# Adjusting the strain along the line at right angles to a shortest lattice vector under uniaxial stress to obtain a chosen minimum direct gap for WS2 (single layer)

The question addressed by these PBE calculations in GPAW 26.7.0 is at which strain along the line at right angles to a shortest lattice vector under uniaxial stress the minimum direct gap of WS2 (single layer) equals 1.811 eV, within a tolerance of 0.009 eV. Runs can be performed at 0, +0.8, +1.6 and +3.2 %, and at no settings in between.

We start at +1.6 %, where the calculation yields 1.740 eV.

This is too low, and a single run does not show which direction to go, so a second run is made at +0.8 %. It gives 1.776 eV.

According to a straight line through the previous two runs, the target lies at about +0.02 %. At 0 %, the setting closest to this, the calculation gives 1.816 eV.

That value is close enough to the target of 1.811 eV, and no further runs are needed.